Goal for In2O3 (C2/m): find the biaxial strain in the (100) plane that gives a mean nearest-neighbour distance of 2.077 Å, to within 0.001 Å. Runs are done in VASP at the PBEsol level. We can set up runs at -2, -1, 0, +1 and +2 % and at no other setting.

At 0 % the result is 2.090 Å.

So far the value is too high. Known from physics: stretching a crystal usually moves its atoms apart. Next run uses -2 % and gives 2.078 Å.

Target reached, and the search ends after two runs.